# Which of the crystals of space group P31c has the minimum direct gap I need

This page records a search among 9 crystals of space group P31c for a minimum direct gap of 4.56 eV (tolerance 0.20 eV). Calculations were done one by one with PBEsol in VASP. I collected the formation energy of the candidates from earlier calculations in this table:

| candidate | formation energy (eV/atom) |
|---|---|
| Sn3N4 | 0.187 |
| KAlSnO4 | −2.140 |
| Si3N4 | −1.261 |
| Si3Ge3N8 | −0.737 |
| Hf3Si3N8 | −1.323 |
| Si3As4 | 0.112 |
| Si3P4 | −0.021 |
| AlGa2Ag3S6 | −0.517 |
| KAlSiO4 | −2.859 |

For crystals of space group P31c, earlier results point to a pattern: a higher formation energy usually comes with a smaller minimum direct gap. That is what I went by here. The first candidate is AlGa2Ag3S6, and its minimum direct gap comes out as 1.24 eV. That is too low, so next is a crystal with a lower formation energy: KAlSnO4, with −2.140 eV/atom. It gives 2.68 eV. Below the target, so I went to a lower formation energy. KAlSiO4 (−2.859 eV/atom) gives 4.52 eV. This is the crystal I was looking for, so the search ends here.